This part searches for a value of the pressure that brings the density of states near the Fermi level of TiCu3O4 (P2/m) to 0.184 states/eV per atom. Results within 0.004 states/eV per atom count as a match. The method is PBEsol, and the program is VASP 6.6.1. The set of possible settings is 0, 1.5, 3 and 4.5 GPa, and no others can be run.

The first calculation is at 3 GPa. The result is 0.234 states/eV per atom. So far the value is too high. A single run cannot show the direction. The next run is at 4.5 GPa. It gives 0.266 states/eV per atom. I drew a straight line through the last two results. It meets the target at about 0.7 GPa. The nearest setting is 0 GPa, which gives 0.184 states/eV per atom. The result matches 0.184 states/eV per atom within the tolerance. So the search stops after three runs.